# Locating the share of Mg replaced by Cd at which MgO (rock salt) attains a given volume per atom

The aim here is to find the share of Mg replaced by Cd for which MgO (rock salt) has a volume per atom of 12.02 Å³, within 0.20 Å³, using MACE-MPA-0 calculations in MACE. Runs are limited to 0, 25, 50, 75 and 100 %, and no intermediate settings are available.

Starting at 25 %, we obtain 10.95 Å³. This is too low, and a single run does not show which way to go, so a second run is made at 0 %. It gives 9.64 Å³. The last two results define a straight line that meets the target at about 45 %. At 50 %, the nearest setting available, the value is 11.99 Å³. This lies within the tolerance, and the search is complete after three runs in total.

The runs described above are listed in the table below in the order in which they were carried out.

\begin{tabular}{lr}
\hline
share replaced (\%) & volume per atom (Å³) \\
\hline
25 & 10.95 \\
0 & 9.64 \\
50 & 11.99 \\
\hline
\end{tabular}